# On the pressure required for a given band gap of SiO2 (P3_121)

At what pressure does the band gap of SiO2 (P3_121) reach 8.214 eV, to within 0.030 eV? This question is addressed here by calculations with HSE06@PBE in GPAW 26.7.0. Prior to these calculations, all structures were relaxed with PBEsol. The set of settings at which calculations were possible is limited to 0, 2, 4 and 8 GPa.

Calculated at 2 GPa, the value is 7.841 eV. The result falls short of the target, but one run alone does not show which way to move. A second run at 8 GPa gives 8.222 eV. With this result inside the tolerance, the search is complete after two runs. An interpolation between the runs places the exact value of 8.214 eV at approximately 7.87 GPa.